Setting the volume per atom of K3NaCr2O8 (P-3m1) through the choice of strain along [0001] under uniaxial stress

We want the strain along [0001] under uniaxial stress at which K3NaCr2O8 (P-3m1) has a volume per atom of 16.688 Å³, to within 0.010 Å³. The runs use SevenNet-l3i5 in SevenNet 0.13.0. The available settings are -3, -2, -1 and 0 %. There are no runs at any other setting.

The first calculation, at 0 %, yields 16.766 Å³.

We know that stretching a crystal usually gives it more volume. With the current value too high, that points to −2 %, and the run there gives 16.600 Å³.

A linear estimate from the last two runs gives about −0.9 %. The closest available setting is −1 %, and it gives 16.682 Å³.

That is within the tolerance, so the search stops here.